Among 10 crystals of space group R-3m, we look for a maximum zone-centre phonon frequency without LO shift of 570.7 cm⁻¹ within 10.0 cm⁻¹, computing each candidate with PET-MAD-S 1.6 in UPET. Before the search starts, we list the mean nearest-neighbour distance of each candidate from earlier calculations.

| candidate | mean nearest-neighbour distance (Å) |
|---|---|
| Sc2GeS | 2.6838 |
| Ta4Nb3C7 | 2.2287 |
| LiSbS2 | 2.7154 |
| Na3LiI4 | 3.1393 |
| AlGaAu6F12 | 2.0346 |
| CsLuF4 | 2.3159 |
| AlGaAg6F12 | 2.0299 |
| AlGaCu6F12 | 1.9133 |
| SnPbSe2 | 3.0423 |
| Ti6NbN7 | 2.1229 |

Among crystals of space group R-3m, a larger mean nearest-neighbour distance has mostly gone together with a lower maximum zone-centre phonon frequency without LO shift in earlier results, and the search makes use of this. Candidate one is AlGaAu6F12, which yields 610.9 cm⁻¹. Too high. Next comes Ti6NbN7, with a larger mean nearest-neighbour distance of 2.1229 Å. We obtain 565.2 cm⁻¹. That is within the tolerance, so the search has found its crystal.